Calculations with PBEsol in SIESTA 5.4.2 are used to find out which biaxial strain in the (0001) plane brings the density of Ga2InP3 (P3m1) to 4.28 g/cm³, to within 0.01 g/cm³. No settings other than 0, +0.5, +1 and +1.5 % can be used in the calculations.

A first run is made at 0 %, and it gives 4.32 g/cm³.

Because stretching a crystal usually lowers its density, and the value at this point is too high, it makes sense to move to +0.5 %. This run gave 4.29 g/cm³.

This result is close enough to the target of 4.28 g/cm³, and the search stops after two runs.